I want to know at which pressure the lattice thermal conductivity at 300 K of MgO (rock salt) comes to 100.1 W/(m K), within 2.0 W/(m K). To find out, I run PET-OMat-S+D3(BJ) calculations in UPET. The settings at which I am able to carry out runs are 0, 3, 6 and 12 GPa.

I start with a run at 0 GPa and obtain 53.2 W/(m K).

At the extreme setting I started from, the result was too low. With just one direction left open, 6 GPa is next, and it gives 74.7 W/(m K).

Fitting a straight line through the two latest runs, I estimate 13.1 GPa. At 12 GPa, the closest setting available, the value is 100.5 W/(m K).

The run at 12 GPa gives 100.5 W/(m K) and so meets the target. I stop here.